Here the pressure is varied until the band gap of CS2 (rutile) lies within 0.1 eV of 4.0 eV. Every run uses HSE06+D3 and the program VASP. The settings at which a run can be made are 0, 1.5, 3 and 4.5 GPa, and none besides.

Starting at 1.5 GPa, the result is 3.5 eV. This is too low, and a single run cannot tell us which way to go, so a second run is made at 4.5 GPa. It gives 2.8 eV. A linear estimate from the last two runs puts the target at roughly −0.6 GPa. The nearest setting we can use is 0 GPa, and there the result is 4.1 eV. This meets the target of 4.0 eV within the tolerance, and the search ends after three runs.